## Searching crystals that contain germanium for a chosen minimum direct gap

We have 12 crystals that contain germanium and want one whose minimum direct gap is 1.4 eV, give or take 0.1 eV. The minimum direct gap is calculated with SIESTA at the vdW-DF-C09 level, one crystal at a time. Here is the mean nearest-neighbour distance of each candidate, as found in earlier calculations.

```
candidate	structure	mean nearest-neighbour distance (Å)
GeSiC2	P-6m2	1.8410
Hf2GeO6	C222	1.8358
SiGePb2O8	C2/m	1.8996
CdGeP2	I-42d	2.4112
ZnAg2GeTe2Se2	P1	2.5541
SiGeSn2O8	C2/m	1.8773
ScGe2SbTe5	P3m1	2.9348
Ge2Bi2Te4S	R3m	2.9335
CdGeN2	I-42d	1.9806
Ge3Sn3N8	R3	1.9368
CaGe4S5	I4/mmm	2.6925
Sc2GeSb2S7	P-3m1	2.6375
```

Among crystals that contain germanium, a larger mean nearest-neighbour distance has mostly gone with a smaller minimum direct gap in earlier results, and this helps us decide what to try next.

Our first calculation is for CaGe4S5, and it gives 0.3 eV. That is too low, so we pick a crystal with a smaller mean nearest-neighbour distance: CdGeP2, whose mean nearest-neighbour distance is 2.4112 Å. It gives 0.7 eV. The last two results define a straight line that reaches the target at a mean nearest-neighbour distance of about 1.9189 Å. Ge3Sn3N8, with 1.9368 Å, is the closest of the remaining crystals, and it gives 0.8 eV. That falls short of the target, so we choose a candidate with a smaller mean nearest-neighbour distance, namely Hf2GeO6 at 1.8358 Å. The calculation gives 4.5 eV. A straight line through the last two results puts the target at a mean nearest-neighbour distance of about 1.9204 Å. Of the crystals left, SiGePb2O8 comes nearest, with 1.8996 Å, and it gives 0.7 eV. The result is below the target, so the next candidate should have a smaller mean nearest-neighbour distance. We choose GeSiC2, with 1.8410 Å, and get 1.4 eV. This lies within the tolerance, so we have found our crystal after six runs.